Which of 11 crystals of two elements has a bulk modulus of 65.5 GPa, to within 4.0 GPa? The bulk modulus is calculated with PET-OMat-S in UPET, one candidate at a time.

Earlier calculations give the volume per atom of each candidate, as listed below.

| candidate | structure | volume per atom (Å³) |
|---|---|---|
| Si11Ge | R3 | 20.645 |
| Nb5V2 | C2/m | 17.024 |
| TaC | zinc blende | 14.130 |
| Si3Sn | Fmm2 | 25.127 |
| CuAg | Pmmn | 14.968 |
| Sn6C5 | C2/m | 15.548 |
| Al4Co3 | Cm | 13.045 |
| Hf5S4 | I4/m | 19.432 |
| ScCo | CsCl type | 15.200 |
| BeNi | CsCl type | 8.820 |
| CoCu | P4/mmm | 11.406 |

For crystals of two elements, earlier results link a larger volume per atom with a lower bulk modulus in most cases. That trend steers the choice of candidate. The first candidate is CoCu, with a bulk modulus of 171.0 GPa. Too high. The next candidate should have a larger volume per atom, so Hf5S4 (19.432 Å³) is tried. It gives 102.0 GPa. Linear estimate from the last two results: a volume per atom of about 23.678 Å³. The closest remaining candidate is Si3Sn, at 25.127 Å³. It gives 63.4 GPa. The crystal matches the target of 65.5 GPa, so no further crystals need checking.